Which of the crystals of space group Cm that contain phosphorus has the wanted maximum zone-centre phonon frequency without LO shift

Which of 11 crystals of space group Cm that contain phosphorus has a maximum zone-centre phonon frequency without LO shift of 328.42 cm⁻¹, within 4.00 cm⁻¹? We calculate the maximum zone-centre phonon frequency without LO shift one candidate at a time with PET-MAD-S 1.6 in UPET 0.3.1. Here is the bulk modulus of each candidate, taken from earlier calculations.

| candidate | bulk modulus (GPa) |
|---|---|
| In7AsP6 | 63.4 |
| Ga4SbAsP2 | 64.9 |
| Ga6Sb3As2P | 57.4 |
| AlIn2As2P | 63.4 |
| WMoAs2P2 | 151.9 |
| Ta2Nb4AsP5 | 167.1 |
| Al5As4P | 70.0 |
| B4SbAsP2 | 140.7 |
| Al4SbAsP2 | 66.7 |
| In4SbAsP2 | 55.7 |
| Al2AsP | 73.0 |

Earlier results for crystals of space group Cm that contain phosphorus show that a higher bulk modulus mostly goes with a higher maximum zone-centre phonon frequency without LO shift. This guides the choice.

1. We calculate Al5As4P first and get 414.90 cm⁻¹.
2. Above target. In4SbAsP2 has a lower bulk modulus, 55.7 GPa, and gives 304.01 cm⁻¹.
3. The linear estimate is a bulk modulus of about 58.8 GPa. The closest remaining candidate is Ga6Sb3As2P, at 57.4 GPa, which gives 326.37 cm⁻¹.

This is the crystal we wanted. We stop here.